MgZn3Te2S2 (P3m1): finding the thickness of a film with (11-20) faces that gives a chosen electron affinity

This section determines the thickness of a film with (11-20) faces at which MgZn3Te2S2 (P3m1) attains an electron affinity of 3.58 eV, with a tolerance of 0.03 eV. All runs use PBE in Quantum ESPRESSO. The settings open to calculation are 4.2, 6.3, 8.3 and 10.4 Å.

Starting at 4.2 Å, we obtain 3.01 eV. With the first run at the edge of the range and its value too low, one side of the range is closed. The next run is at 8.3 Å. Its value is 3.50 eV. The value moved toward the target without reaching it. We therefore go on to 10.4 Å, which yields 3.57 eV. The result falls within the tolerance around the target. The search is complete after three runs.